## Target density for TaPtTe5 (Cmcm): search over biaxial strain in the (010) plane

For TaPtTe5 (Cmcm), the biaxial strain in the (010) plane giving a density of 8.95 g/cm³ within 0.03 g/cm³ is located by calculations with rev-vdW-DF2 in VASP 6.6.1. Runs can be performed at -3, -1.5, 0, +1.5 and +3 %, and at no other setting.

At +1.5 %, the first run yields 8.41 g/cm³. It is known that stretching a crystal usually lowers its density. As the value was too low, the search moved to 0 %, and the result was 8.58 g/cm³. Linear estimation from the last two runs places the target near -3.3 %. The closest available setting, -3 %, gives 8.95 g/cm³. The result agrees with the target of 8.95 g/cm³ within the tolerance, so no further runs were made.